### Searching crystals of space group P-4m2 that contain arsenic for a wanted band gap

The goal is to find, among 10 crystals of space group P-4m2 that contain arsenic, one with a band gap of 1.7 eV to within 0.1 eV. We compute the band gap candidate by candidate, using HSE06@PBE in GPAW. One thing to keep in mind is that the structures were relaxed beforehand with a different method, PBE. Each candidate comes with a known mean atomic mass:

```
candidate,mean atomic mass (u)
GaBAs2,58
Li2Zn2AsP,42
GaInAsP,73
Nb2AsPO10,32
Al3Ga3As4P2,54
Al2Ga4As3P3,54
Al4AsP3,34
Al3InAs4,62
Al2SbAs,63
Ga3AlAs4,67
```

Going by earlier results for crystals of space group P-4m2 that contain arsenic, those whose mean atomic mass is higher mostly have a band gap that is smaller. That steers the next pick. Starting with Ga3AlAs4, we get a band gap of 1.2 eV. This undershoots. The search turns to Al3InAs4, whose mean atomic mass is lower at 62 u. The result is 1.7 eV. That matches 1.7 eV, so the search ends here after two runs.